## Searching crystals that contain oxygen for a chosen elastic constant C33

Question: which of 11 crystals that contain oxygen has an elastic constant C33 of 172.9 GPa, within 10.0 GPa? We calculate the elastic constant C33 one candidate at a time, using PBEsol in Quantum ESPRESSO.

We already have formation energies for all candidates from earlier calculations. They are listed below.

| candidate | formation energy (eV/atom) |
|---|---|
| InO (I4/mmm) | −1.3968 |
| Ca2SO (P4/mmm) | −2.3678 |
| InAsO3 (R3m) | −1.3770 |
| ZrSi2SnO8 (I-4m2) | −2.6968 |
| ZnCdO2 (P-4m2) | −1.2087 |
| Y2ScAlO6 (P-6m2) | −3.4838 |
| YScO3 (R-3) | −3.6172 |
| GaAsO3 (R3m) | −1.5022 |
| Al3InO6 (R3) | −2.6967 |
| ZrHfSiGeO8 (I-4m2) | −2.9425 |
| BPO4 (I-4) | −2.4064 |

Earlier results for crystals that contain oxygen show a trend. Those with a higher formation energy mostly have a lower elastic constant C33. We use this to guide the choice.

First up is ZrHfSiGeO8, with an elastic constant C33 of 466.5 GPa. Above target. The next choice is ZnCdO2, with a higher formation energy of −1.2087 eV/atom. Its result is 150.1 GPa. A straight line through the last two points hits the target near a formation energy of −1.3336 eV/atom. The best remaining match is InAsO3, at −1.3770 eV/atom. Its result is 90.2 GPa. Against expectation, InAsO3 lands further from the target. Other factors besides the formation energy play a role. Since the value is too low, we look for a lower formation energy. GaAsO3 has −1.5022 eV/atom. It gives 129.7 GPa. This is too low. So we pick a crystal with a lower formation energy: Ca2SO, at −2.3678 eV/atom. It gives 164.4 GPa. This crystal matches the target within the tolerance. The search is done.